# Search over pressure for a specified mean nearest-neighbour distance of BP (zinc blende)

The aim is to find the pressure that brings the mean nearest-neighbour distance of BP (zinc blende) to 1.942 Å, within a tolerance of 0.001 Å. The calculations are carried out with PBEsol in Quantum ESPRESSO 7.5. Only the settings 0, 2, 4, 6 and 8 GPa were available for the calculations.

Starting at 0 GPa, the calculation yielded 1.956 Å. Since the value so far is too high and pressure usually brings the atoms closer together, the search continued with 4 GPa. This run gave 1.942 Å. This result falls within the accepted tolerance around the target of 1.942 Å. No further setting was tested.